Biaxial strain in the (0001) plane and the minimum direct gap of Ga2AsP (R3m)

Question: at which biaxial strain in the (0001) plane does the minimum direct gap of Ga2AsP (R3m) reach 1.347 eV, within 0.020 eV? Answered by calculations with SCAN in GPAW 26.7.0. Restriction: the setting is limited to -1, 0, +1 and +2 %.

Starting at +2 %: 1.016 eV. Since the first run already sat at an end of the range and came out too low, every remaining candidate lies on one side of it. Next: 0 %. Result: 1.350 eV.

This is within the tolerance, and the search ends. Interpolating between the runs gives about +0.02 % for exactly 1.347 eV.